Task: among 11 crystals of four elements, find one with a band gap of 1.77 eV, within 0.08 eV. Each candidate is calculated separately with PBEsol in GPAW. Structures were not relaxed with the method used here but earlier, with PBE.

Each candidate's mean atomic mass is given below. It does not need to be calculated:

| candidate | mean atomic mass (u) |
|---|---|
| AlFeNiAg (F-43m) | 62.3 |
| MgZnCd2Te4 (Aem2) | 103.1 |
| Al5InWO12 (P1) | 32.9 |
| BaSrTi2O6 (I4mm) | 41.7 |
| LaAlAu3Si (P2/m) | 130.8 |
| InAgAu3Bi (P-6m2) | 170.4 |
| SrCaFe2O6 (P4/mmm) | 33.5 |
| Cs2TlBiBr6 (Fm-3m) | 115.9 |
| ZnHgBiBr (P3m1) | 138.7 |
| ScAl2BN4 (Pm) | 20.7 |
| Al7Sb3As3P (P1) | 57.8 |

The choice is guided by earlier results for crystals of four elements, where a smaller band gap is mostly found together with a higher mean atomic mass. Starting with InAgAu3Bi, the result is 0.00 eV. Since the result is too low, we pick a crystal with a lower mean atomic mass, namely AlFeNiAg (62.3 u), and get 0.00 eV. With the value below the target, Al5InWO12 is chosen for its lower mean atomic mass of 32.9 u. It yields 2.86 eV. From a linear estimate based on the last two results, the target lies near a mean atomic mass of 44.1 u. We take BaSrTi2O6 (41.7 u) and get 1.81 eV. That is within the tolerance, so this crystal is the answer, found after four runs.